Which of the crystals of three elements had the wanted volume per atom

Among 16 crystals of three elements, one was sought with a volume per atom of 22.67 Å³, within 0.70 Å³. The PBEsol calculations, run in VASP, took one candidate at a time. Before the search, the mean atomic mass was on hand for all candidates:

| candidate | structure | mean atomic mass (u) |
|---|---|---|
| NaIO4 | I4_1/a | 36 |
| LiTa2Mo | Heusler | 116 |
| MnNi2Sn | Heusler | 73 |
| HfZnCu2 | Heusler | 93 |
| Nb4C3N | Pm-3m | 53 |
| VMnB2 | Amm2 | 32 |
| HfTa3O8 | R-3 | 71 |
| Ag3SbTe4 | Pm-3m | 119 |
| Cu3Si4O12 | Im-3 | 26 |
| Ca2CoO3 | Immm | 31 |
| SiGe3Sn2 | Imm2 | 81 |
| Ti2AlRu | P4/mmm | 56 |
| Al5Ga3As8 | P1 | 59 |
| Pr3InN | Pm-3m | 110 |
| TiCu2Au | F-43m | 93 |
| AlGa4Bi5 | I-4 | 135 |

For crystals of three elements, earlier results suggested that a higher mean atomic mass usually meant a larger volume per atom, so the search followed that lead.

1. The search began with Ag3SbTe4, which gave 25.31 Å³.
2. With the result too high, the next pick was Pr3InN, whose mean atomic mass was lower at 110 u. It gave 22.83 Å³.

That was close enough to 22.67 Å³, so this crystal was the one the search had been looking for. It took two runs.